### Finding the biaxial strain in the (110) plane that gives MgZn2O3 (I-4m2) a wanted mean nearest-neighbour distance

At which biaxial strain in the (110) plane does the mean nearest-neighbour distance of MgZn2O3 (I-4m2) reach 2.0028 Å, within 0.0008 Å? This is answered with PET-OMat-S calculations in UPET. Possible runs are restricted to the settings -1, 0, +1 and +2 %.

A first calculation at 0 % gives 1.9969 Å. The value so far is too low. Since stretching a crystal usually moves its atoms apart, the next setting should lie on the side that corrects this, so the next run uses +2 %. It gives 2.0050 Å.

A straight line through the last two runs reaches the target at about +1.5 %. The nearest available setting is +1 %, which gives 2.0010 Å. Settings +1 % and +2 % are neighbours, and their results bracket 2.0028 Å. Neither is close enough. The nearest result comes from +1 % (2.0010 Å). Linear interpolation puts the target near +1.5 %.